# Searching among crystals that contain zinc for a target volume per atom

This section identifies a crystal among 12 crystals that contain zinc whose volume per atom equals 31.17 Å³ within 0.70 Å³. Each candidate is calculated in turn with PBE in SIESTA. The following table gives the known mean atomic mass of each candidate.

| candidate | mean atomic mass (u) |
|---|---|
| MgZnCdO3 (P3m1) | 41.7 |
| ZnSb4 (P2_1/c) | 110.5 |
| ZnCdHg2Te4 (I-42m) | 136.2 |
| CaZn3O4 (Amm2) | 37.5 |
| Zn4CdO5 (R3m) | 45.4 |
| ZnO (rock salt) | 40.7 |
| Zn2TeSe (P4/mmm) | 84.3 |
| MgZnSnO3 (P3m1) | 42.7 |
| Li2ZnGe (Cmcm) | 38.0 |
| Na6ZnTl2 (C2/m) | 68.0 |
| ZnCdO2 (P-6m2) | 52.4 |
| Zn3Hg5SeS7 (P3m1) | 93.9 |

We select candidates using earlier results for crystals that contain zinc, in which a higher mean atomic mass mostly accompanies a larger volume per atom. Our first calculation, for Zn2TeSe, gives 21.50 Å³. To bring the value up, we move to ZnCdHg2Te4, which has a higher mean atomic mass (136.2 u). Its result is 33.93 Å³. This is too high, so we turn to a crystal with a lower mean atomic mass: ZnSb4, with a mean atomic mass of 110.5 u, gives 30.83 Å³. The value matches the target of 31.17 Å³ within the tolerance, so this crystal ends the search after three runs.